Adjusting pressure to reach a set volume per atom for HfSnO4 (P-4m2)

Objective: a volume per atom of 10.722 Å³ ± 0.030 Å³ for HfSnO4 (P-4m2), reached by adjusting the pressure. Method: PBEsol, run in GPAW 26.7.0. No settings other than 0, 3, 6, 9 and 12 GPa can be run.

A first run at 0 GPa gives a value of 11.207 Å³. Status: the value is too high. It is known that pressure lowers the volume per atom. Setting 3 GPa lies on the side this indicates, and its result is 11.029 Å³.

A straight line through the two latest points meets the target near 8.2 GPa, so 9 GPa is chosen. Result: 10.720 Å³. The search ends here, since the result is close enough to the target. Total: three runs.

Below is the complete list of runs, in the order in which they were performed.

```
pressure (GPa)  volume per atom (Å³)
0                             11.207
3                             11.029
9                             10.720
```